The task is to find, among 8 copper-doped crystals that contain oxygen, a crystal whose substitution energy is 0.8 eV, within 0.1 eV. Each candidate is calculated in turn with MACE-MPA-0+D3(BJ) as implemented in MACE.

For each candidate, the distance to the site's neighbours from earlier calculations is given in the table below.

| candidate | crystal structure | defect | mean distance to neighbours (Å) |
|---|---|---|---|
| MgZn2O3 | R3 | Cu-doped, cell of 24 atoms | 2.007 |
| ZnO | zinc blende | Cu-doped, cell of 32 atoms | 2.005 |
| ZnBe3SeO3 | Pm | Cu-doped, cell of 32 atoms | 2.148 |
| SrTiO3 | cubic perovskite | Cu-doped, cell of 35 atoms | 1.960 |
| ZnCdO2 | P3m1 | Cu-doped, cell of 32 atoms | 2.040 |
| ZnGeO3 | R-3 | Cu-doped, cell of 40 atoms | 2.029 |
| Mg3ZnO4 | P4/mmm | Cu-doped, cell of 32 atoms | 2.146 |
| MgZnO2 | P-4m2 | Cu-doped, cell of 32 atoms | 2.007 |

The choice of the next candidate follows a tendency seen in earlier results for copper-doped crystals that contain oxygen, where a larger distance to the site's neighbours mostly goes with a lower substitution energy.

1. For Cu-doped ZnCdO2, the first candidate, the substitution energy comes out as 2.4 eV.
2. The result lies above the target. Moving to a larger distance to the site's neighbours, we calculate Cu-doped Mg3ZnO4 (distance to the site's neighbours 2.146 Å) and find 1.8 eV.
3. The value exceeds the target, so we turn to a larger distance to the site's neighbours and calculate Cu-doped ZnBe3SeO3 (2.148 Å), which yields 0.8 eV.

The search thus ends with this crystal, which meets the target within the tolerance.